A defect formation energy of 4.361 eV, within 0.060 eV, is the target. The 8 candidates are rubidium vacancies, and each is calculated individually with PBEsol in the unnamed code.

The outward shift of the neighbours of each candidate is known from earlier calculations. The following table lists these values.

```
candidate	crystal structure	defect	mean outward shift of neighbours (Å)
Rb2WCl6	Fm-3m	Rb vacancy, cell of 35 atoms	0.01
CsRb3H4	Pm-3m	Rb vacancy, cell of 31 atoms	0.25
Rb3Cr2Cl9	P6_3/mmc	Rb vacancy (12-fold site), cell of 27 atoms	0.00
RbLaS2	R-3m	Rb vacancy, cell of 27 atoms	0.07
Rb2AgPdF6	I4/mmm	Rb vacancy, cell of 29 atoms	0.07
Rb3As5O9	P31m	Rb vacancy, cell of 33 atoms	0.09
Rb3KH2F2	I4/mmm	Rb vacancy (next to 4 F and 2 H), cell of 31 atoms	0.17
RbBF4	Cmcm	Rb vacancy, cell of 35 atoms	0.06
```

The choice of candidates rests on earlier results for rubidium vacancies. In these, the defect formation energy is mostly lower where the outward shift of the neighbours is larger. The search starts with the Rb vacancy in Rb2WCl6, which gives 2.757 eV. A result that is too low calls for a smaller outward shift of the neighbours. The candidate the Rb vacancy in Rb3Cr2Cl9 has 0.00 Å. It yields 4.338 eV. The target was 4.361 eV, and this result lies within the tolerance. This crystal is therefore the one that was sought.